### Finding one of the crystals that contain cadmium with the wanted effective electron mass

Our aim was to identify, among 11 crystals that contain cadmium, a crystal with an effective electron mass of 0.211 mₑ to within 0.007 mₑ. Each candidate's effective electron mass was calculated in turn with r2SCAN+rVV10 in VASP. Structural relaxation had already been carried out with r2SCAN before these values were calculated. Previous calculations provide the minimum direct gap for all candidates, which are summarised in the table that follows.

| candidate | minimum direct gap (eV) |
|---|---|
| ZnCdSiGeO6 (R3) | 3.33 |
| ZnCd2HgS4 (P3m1) | 1.01 |
| NaCdSb (P4/nmm) | 0.43 |
| KCdCO3F (P-6m2) | 2.58 |
| CdSnO3 (R32) | 1.18 |
| Mg2ZnCdO4 (P4/mmm) | 2.94 |
| Cd3Te2S (Cm) | 0.66 |
| CdZnS2 (Ima2) | 1.85 |
| ZnIn4CdSe8 (C2) | 1.39 |
| Mg3Zn3Cd2O8 (Cm) | 1.00 |
| ZnCdHgTe3 (Cm) | 0.65 |

Among crystals that contain cadmium, a larger minimum direct gap has generally gone together with a larger effective electron mass in earlier results, so the search was steered accordingly.

We began with Cd3Te2S and obtained an effective electron mass of 0.098 mₑ.

Since the value lay below the target, the next candidate was ZnIn4CdSe8, which has a larger minimum direct gap of 1.39 eV, and its calculation returned 0.143 mₑ.

A straight line through the last two results puts the target at a minimum direct gap of about 2.49 eV. Of the remaining candidates, KCdCO3F comes nearest with 2.58 eV, and it gave 0.434 mₑ.

Drawing a straight line through the two most recent results points to a minimum direct gap of roughly 1.67 eV. Among the candidates left, CdZnS2 lies closest, at 1.85 eV, and its calculation returned 0.169 mₑ.

After four runs, the search closes without finding the crystal it was looking for. The rule behind the search, applied to the results so far, calls for a minimum direct gap between 1.85 eV and 2.58 eV, but no candidate that remains untried lies within those bounds. Of the crystals computed, CdZnS2 came closest, with 0.169 mₑ.